This section finds the pressure that gives H5C7 (P2_1) a band gap of 2.71 eV, within 0.02 eV. All runs used r2SCAN+D3(BJ) as implemented in the unnamed plane-wave code. Only 0, 1.5, 3 and 6 GPa are available as settings for the runs.

A first calculation at 0 GPa yields 2.99 eV.

The result of the first run was too high. That run used a setting at the end of the range, so only one side was left to search. With 1.5 GPa, the value was 2.82 eV.

A straight line through the last two runs reaches the target at about 2.5 GPa. The nearest available setting is 3 GPa, which gives 2.71 eV.

This is within the tolerance, and the search ends.